This entry seeks, among 15 crystals that contain nitrogen, one with a band gap of 5.2 eV, within 0.1 eV. The band gap is calculated for one candidate at a time with MVS in VASP 6.6.1. All structures were first relaxed with r2SCAN.

For every candidate the mean atomic mass is already available:

```
candidate             mean atomic mass (u)
Ti2AlN (R3m)                            34
Ti2GaN (R3m)                            45
CaAlNO (Pmc2_1)                         24
ScInN2 (I4_1/amd)                       47
SiSn5N8 (Pm)                            52
Al4Sb3N (Cm)                            61
ZnAlNO (Pmc2_1)                         31
ZnCN2 (R-3m)                            26
Al2Ga2SbN3 (Amm2)                       45
TaMoN (P4/nmm)                          97
Si3N4 (P6_3/m)                          20
LiZnN (half-Heusler)                    29
Al4SbN3 (Cm)                            34
Sn3N4 (P6_3/m)                          59
CdGeN2 (I-42d)                          53
```

Earlier results for crystals that contain nitrogen show that those with a higher mean atomic mass mostly have a smaller band gap. This guides the choice among the candidates.

A first calculation, for Al4SbN3, yields 0.0 eV. Since the result falls short of the target, Si3N4 follows, its mean atomic mass being lower at 20 u. The result is 5.3 eV. That value meets the target of 5.2 eV, so this crystal is the one looked for.